The task is to locate the biaxial strain in the (0001) plane at which TiFe3O6 (R3) reaches a volume per atom of 10.28 Å³, with a tolerance of 0.02 Å³. Calculations were done with PBE in GPAW 26.7.0. Only the following settings can be checked: -1, 0, +1 and +2 %.

Starting at 0 % yields 10.37 Å³.

So far the value is too high, and stretching a crystal usually gives it more volume. On that basis -1 % is next. Outcome: 10.27 Å³.

Since this is within tolerance, the search ends after two runs.

An exact value of 10.28 Å³ would correspond to roughly -0.90 %, interpolated between runs.